The search looked for a lattice parameter a of 3.976 Å, within 0.040 Å, among 15 crystals of space group P-4m2. Each candidate was calculated in turn in VASP at the MS2 level. Each candidate's mean atomic mass had been known before the search and is given here.

| candidate | mean atomic mass (u) |
|---|---|
| LaNbO4 | 49.30 |
| ZnCdTe2 | 108.25 |
| GaBAs2 | 57.59 |
| GaAlP2 | 39.66 |
| ZnCdSe2 | 83.93 |
| ZrHfO4 | 55.62 |
| In2SbP | 95.59 |
| GaAlAs2 | 61.64 |
| HgCdSe2 | 117.74 |
| InBN2 | 38.41 |
| MgHgSe2 | 95.71 |
| GaAlSb2 | 85.06 |
| CdZnS2 | 60.48 |
| NbAlO4 | 30.65 |
| Cd2SeS | 83.96 |

Among crystals of space group P-4m2, a higher mean atomic mass had mostly gone with a larger lattice parameter a in earlier results. The choice was guided by this. GaBAs2 was calculated first. Its lattice parameter a was 3.644 Å. The value lay below the target, so ZnCdSe2, with a higher mean atomic mass (83.93 u), followed. It gave 4.130 Å. To bring the value down, GaAlAs2 was calculated next, its mean atomic mass being 61.64 u and thus lower. The result was 3.995 Å. The search ended here, since this was the crystal that had been sought.